Targeting a given shear modulus within crystals that contain nitrogen

Which of 14 crystals that contain nitrogen reaches a shear modulus of 29.0 GPa, to within 4.0 GPa? Candidates are calculated in turn with PET-OMat-S in UPET.

The table below lists the volume per atom of every candidate, taken from earlier calculations.

| candidate | structure | volume per atom (Å³) |
|---|---|---|
| Y3Sc2InN6 | P2/m | 13.47 |
| CaHfN2 | P4/nmm | 15.91 |
| In3SbPN | P3m1 | 25.54 |
| Co2NCl | P3m1 | 12.88 |
| Hf2TaNb2CN4 | Cm | 11.44 |
| NbN | I4_1md | 11.12 |
| Nb3GeN | Cmcm | 14.81 |
| Nb2W2CN | P4mm | 13.01 |
| MgZn3Ge2Sn2N8 | P1 | 12.93 |
| TiNbN2 | P3m1 | 12.83 |
| Zr2Hf2NbN5 | Cm | 11.73 |
| Sc2AlInN4 | R-3m | 11.13 |
| ZrMoN2 | P4/mmm | 11.11 |
| Ta3MoN2 | P3m1 | 13.26 |

Earlier results for crystals that contain nitrogen show that those with a larger volume per atom mostly have a lower shear modulus, and this guides the choice of candidates.

1. First, NbN is calculated, giving a shear modulus of 203.5 GPa.
2. Since the result exceeds the target, the next choice is CaHfN2, whose volume per atom of 15.91 Å³ is larger. It yields 29.9 GPa.

This crystal is the one sought, which ends the search after two runs.